## Finding the wanted minimum direct gap among crystals of space group C2

Among 12 crystals of space group C2, I look for one with a minimum direct gap of 1.100 eV, within 0.100 eV, calculating one candidate at a time with PBE in VASP.

From earlier calculations, the candidates have the following values of volume per atom.

| candidate | volume per atom (Å³) |
|---|---|
| Hf3Si3N8 | 11.85 |
| Ge3Pb2C5 | 14.54 |
| In2HgAs2Br2 | 35.27 |
| ZrSnSe2S2 | 33.51 |
| Te5Se | 33.86 |
| Si2SnCO8 | 12.74 |
| GeO2 | 20.11 |
| Cd4P6ICl | 24.06 |
| Li4SiCO6 | 10.63 |
| MgSc6HfO12 | 14.19 |
| Sc3B5N8 | 10.28 |
| Na6TaNbO16 | 13.07 |

The choice follows a trend from earlier results for crystals of space group C2: a larger volume per atom mostly comes with a smaller minimum direct gap. I start with Li4SiCO6, which gives 3.715 eV. The value is too high. Next is ZrSnSe2S2, with a larger volume per atom of 33.51 Å³, and it gives 1.030 eV. This meets the target 1.100 eV within the tolerance, and the search ends with this crystal.